Tuning CdAs2 (I4_122) to a wanted lattice parameter c by varying the share of As replaced by P

The question is at which share of As replaced by P the lattice parameter c of CdAs2 (I4_122) reaches 4.5911 Å, within 0.0100 Å. I answered it with LDA calculations in CP2K. The settings available are 0, 25, 50, 75 and 100 %. No other values can be run.

A first calculation at 75 % comes out at 4.4766 Å. Too low, but a single run doesn't show the trend. A second run at 25 % gives 4.5867 Å. That meets the target within the tolerance, and the search ends here.